Search over biaxial strain in the (0001) plane for the band gap of LiCl (wurtzite)

The biaxial strain in the (0001) plane giving LiCl (wurtzite) a band gap of 6.693 eV (within 0.006 eV) is sought. Each run uses SCAN in GPAW 26.7.0. Runs are available only at -2.4, -1.6, -0.8 and 0 %.

At 0 %: 6.607 eV.

Result of the first run is below the target. That run already sat at the limit of the range, so the search can only move one way. -0.8 % gives 6.690 eV. This is within the tolerance around the target of 6.693 eV, so the search ends here after two runs.